For Sc2O3 (R-3c), we vary the strain along [0001] under uniaxial stress until the uniaxial stress matches 1.93 GPa within 0.30 GPa. All runs use CHGNet 0.3.0 in the chgnet package. The available settings are limited to -2, -1, +1 and +2 %.

The first run, at +1 %, gives 1.32 GPa. We know that more stretching needs more tensile stress. As the present value is too low, the search continues with +2 % and obtains 2.70 GPa. The search ends without a match. The neighbouring settings +1 % and +2 % bracket the target of 1.93 GPa, yet both results lie outside the tolerance. +1 % comes closest, at 1.32 GPa, and a straight line between the two results crosses the target near +1.4 %.